Which of 14 crystals that contain antimony has a density of states near the Fermi level of 0.29 states/eV per atom, to within 0.01 states/eV per atom? We calculate the density of states near the Fermi level with r2SCAN+rVV10 in VASP, one candidate at a time. Before these calculations, the structures were relaxed with a different method, PBE+D3(BJ). The table below lists the mean atomic mass of each candidate, which is already known.

```
candidate    structure  mean atomic mass (u)
AlB3Sb2P2         Pmm2                 45.61
BiSbI4Cl4         Pmmm                 98.01
SnSbF            P-6m2                 86.49
Sb2Te           P4/nmm                123.71
AlBSbN            Pmm2                 43.39
InBSbN              Cm                 65.35
TaSbAs2F2        P-6m2                 81.76
NbSbI4Cl4         Pmmm                 86.41
GaCuSb2Se5        P3m1                 85.74
GaSbBr           P-3m1                 90.46
Ga2Sb2Te5Se         Cm                109.99
InB3SbN3          Pmm2                 38.88
CuSbSe2           P4mm                 85.81
VSbS4            P-6m2                 50.16
```

For crystals that contain antimony, earlier results suggest that mean atomic mass and density of states near the Fermi level mostly rise together. A candidate with a higher mean atomic mass is therefore likely to have a higher density of states near the Fermi level, and we choose accordingly.

1. Our first candidate, TaSbAs2F2, has a density of states near the Fermi level of 0.25 states/eV per atom.
2. Too low, then, and so the next candidate should have a higher mean atomic mass. We take SnSbF (86.49 u) and find 0.44 states/eV per atom.
3. The value lies above the target. Moving to a lower mean atomic mass, we calculate GaCuSb2Se5, whose mean atomic mass is 85.74 u, and get 0.19 states/eV per atom.
4. We fall short of the target, so the next candidate is NbSbI4Cl4, with a higher mean atomic mass of 86.41 u. Its result is 0.29 states/eV per atom.

This is the crystal we were looking for, and the search ends here after four runs.